### Matching a given band gap among crystals of space group R-3m that contain selenium

The band gap of 11 crystals of space group R-3m that contain selenium is calculated one candidate at a time, with PBEsol in GPAW 26.7.0, until one comes within 0.080 eV of 1.199 eV.

The table below lists the volume per atom of each candidate as obtained in earlier calculations.

\begin{tabular}{lr}
\hline
candidate & volume per atom (Å³) \\
\hline
CaPbSe2 & 27.1 \\
CsYSe2 & 31.2 \\
CsScSe2 & 28.1 \\
Mn2TeSe & 20.4 \\
Pd3Pb2Se2 & 20.9 \\
CsLaSe2 & 35.0 \\
K4TeSe & 40.0 \\
Y2SeC & 19.4 \\
Cu2PSe & 14.9 \\
MgCdSe2 & 21.3 \\
Ni3Pb2Se2 & 18.1 \\
\hline
\end{tabular}

In selecting candidates, use was made of the observation that crystals of space group R-3m that contain selenium with a larger volume per atom mostly have a larger band gap, according to earlier results.

1. Starting with Ni3Pb2Se2, the calculated value is 0.000 eV.
2. To raise the result, a candidate with a larger volume per atom is selected: CsScSe2 (28.1 Å³), giving 1.159 eV.

The target is met by CsScSe2, at 1.159 eV, after two runs.